The aim of this search is to find which of 12 crystals of space group I-42m has a band gap of 1.519 eV, within 0.100 eV. The band gap is calculated for one candidate at a time with r2SCAN in GPAW. Prior to these calculations, the crystal structures had been relaxed with PBEsol. Each candidate's mean atomic mass, known beforehand, is given in the following table.

```
candidate   mean atomic mass (u)
ZnCu2GeTe4                 96.94
Zr2HfTiO8                  44.73
Al4Sb3P                    63.02
ZnCu2GeS4                  49.17
TiCu4S4                    47.81
Rb2GaInSe4                 83.92
TiAg4S4                    67.51
Al4As3P                    45.46
MnCu2SnSe4                 77.08
SrTi2PbO6                  48.65
NaLaTi2O6                  35.36
TiAu4S4                   107.11
```

Among crystals of space group I-42m, earlier results indicate that a higher mean atomic mass mostly goes with a smaller band gap. The selection of candidates is guided accordingly.

The search started from MnCu2SnSe4, for which the calculated band gap is 0.000 eV. As the value is too low, the search moved to a lower mean atomic mass, taking TiCu4S4 (47.81 u). The outcome was 1.597 eV. As this agrees with the target of 1.519 eV, the crystal in question is the one sought, found after two runs.